# Biaxial strain in the (0001) plane required for a target volume per atom in Ge7C (P3m1)

Calculations with PBEsol, carried out in GPAW, were used to determine the biaxial strain in the (0001) plane at which the volume per atom of Ge7C (P3m1) equals 20.640 Å³ within 0.050 Å³. Calculations are available only at the following settings: -1.6, -0.8, 0, +0.8 and +1.6 %.

Starting at 0 %, the value obtained is 20.112 Å³.

As stretching a crystal usually gives it more volume, and the value obtained so far was too low, the search continued with +1.6 %. The result was 20.656 Å³.

This is within the tolerance, and the search ends here.

An interpolation between the runs places the exact value of 20.640 Å³ near +1.553 %.